Crystals of space group I4/mmm that contain chlorine: a search by band gap

Which of 13 crystals of space group I4/mmm that contain chlorine has a band gap of 1.2 eV, within 0.2 eV? The band gap is calculated for one candidate at a time, with PBEsol in VASP 6.6.1. Earlier calculations give the formation energy of each candidate. The table lists them.

<table>
<tr><th>candidate</th><th>formation energy (eV/atom)</th></tr>
<tr><td>Al2Cl5F</td><td>-1.6057</td></tr>
<tr><td>Cs2CrCl4</td><td>-1.6180</td></tr>
<tr><td>K2Na2HCl3</td><td>-1.4207</td></tr>
<tr><td>Rb4HCl3</td><td>-1.5178</td></tr>
<tr><td>Rb2CdCl4</td><td>-1.6398</td></tr>
<tr><td>Ag3BrCl2</td><td>-0.4009</td></tr>
<tr><td>Li3Cl2F</td><td>-2.1552</td></tr>
<tr><td>K2Na3Cl5</td><td>-1.8660</td></tr>
<tr><td>Ag2SnBr4Cl2</td><td>-0.4197</td></tr>
<tr><td>K2MgCl4</td><td>-1.9681</td></tr>
<tr><td>Ag5BrCl4</td><td>-0.4061</td></tr>
<tr><td>Li3ICl2</td><td>-1.6502</td></tr>
<tr><td>K4I2BrCl</td><td>-1.6882</td></tr>
</table>

The rule for crystals of space group I4/mmm that contain chlorine is simple. A higher formation energy mostly comes with a smaller band gap. So formation energy guides the search.

Start with Li3Cl2F. The result is 6.0 eV.

That is too high. So a crystal with a higher formation energy is next: Ag2SnBr4Cl2, with -0.4197 eV/atom. It gives 0.9 eV.

The value is too low. A lower formation energy should help, so we try K2Na2HCl3 (-1.4207 eV/atom). It gives 3.8 eV.

Result: no crystal found. The runs so far and the search rule place the formation energy between -1.4207 eV/atom and -0.4197 eV/atom. No untried candidate lies in that range. The closest value came from Ag2SnBr4Cl2, with 0.9 eV.